## Searching crystals of space group P-3m1 for a target formation energy

To identify which of 13 crystals of space group P-3m1 has a formation energy of -1.2052 eV/atom within 0.1000 eV/atom, we calculate the candidates one at a time with MACE-MPA-0 in MACE.

The following table gives the mean nearest-neighbour distance of each candidate as obtained in earlier calculations.

```
candidate    mean nearest-neighbour distance (Å)
LuScO3                                     2.171
Pd2Pt                                      2.790
Ba3Zr2HfO9                                 2.287
Au3Bi2PS6                                  2.710
CrMo3C2N2                                  2.118
LuY2N3                                     2.422
In2Au2Pd                                   2.786
Ru3Mo2                                     2.692
Ag3Bi2PS6                                  2.742
HfSn2O6                                    2.192
Sr3TiNb2O9                                 2.172
Cu3Bi2PS6                                  2.570
ZrTi2Pb3Se9                                2.624
```

For crystals of space group P-3m1, earlier results link a larger mean nearest-neighbour distance to a higher formation energy in most cases, which directs the search.

For HfSn2O6, the first candidate, we obtain a formation energy of -2.2747 eV/atom. Being below the target, this points to a crystal with a larger mean nearest-neighbour distance, and LuY2N3, at 2.422 Å, yields -1.7966 eV/atom. A linear estimate from the last two points suggests a mean nearest-neighbour distance near 2.707 Å. The closest remaining candidate is Au3Bi2PS6, at 2.710 Å, giving 0.0848 eV/atom. The straight line through the last two results meets the target at a mean nearest-neighbour distance of about 2.513 Å, so Cu3Bi2PS6, with 2.570 Å, comes next. It gives -0.0537 eV/atom. Search terminated without result. From the results so far and the search rule, the sought crystal should have a mean nearest-neighbour distance between 2.422 Å and 2.570 Å. None of the untried candidates falls in this interval. Closest value obtained: -1.7966 eV/atom, for LuY2N3.